Target: a mean nearest-neighbour distance of 1.9548 Å (tolerance 0.0007 Å) for GaN (wurtzite), adjusted through the biaxial strain in the (0001) plane. Method: PBEsol, VASP. Within this data set, the setting takes the values 0, +0.8, +1.6 and +2.4 % only.

At +2.4 %, the first calculation yields 1.9589 Å. It is known that stretching a crystal usually moves its atoms apart. As the value so far is too high, the next run used +1.6 % and yielded 1.9571 Å. Drawing a straight line through the last two points places the target at about +0.58 %. The run at +0.8 %, the nearest available setting, gives 1.9548 Å. With this result inside the tolerance, the search is complete. It required three runs.